The aim is the pressure at which HgS (rock salt) has a Fermi velocity of 5.15 ×10⁵ m/s, to within 0.03 ×10⁵ m/s. Calculations use r2SCAN in Quantum ESPRESSO. The crystal structures were relaxed beforehand with PBE. The available settings are 0, 2, 4, 6 and 8 GPa. No other setting can be run.

The first run, at 4 GPa, gives 5.47 ×10⁵ m/s. The value is too high. One run gives no direction, so the next run is at 2 GPa, giving 5.30 ×10⁵ m/s.

A linear estimate puts the target at roughly 0.2 GPa, so the next run is at 0 GPa, the closest setting. It gives 5.13 ×10⁵ m/s. That meets the target: at 0 GPa, the result is 5.13 ×10⁵ m/s, after three runs.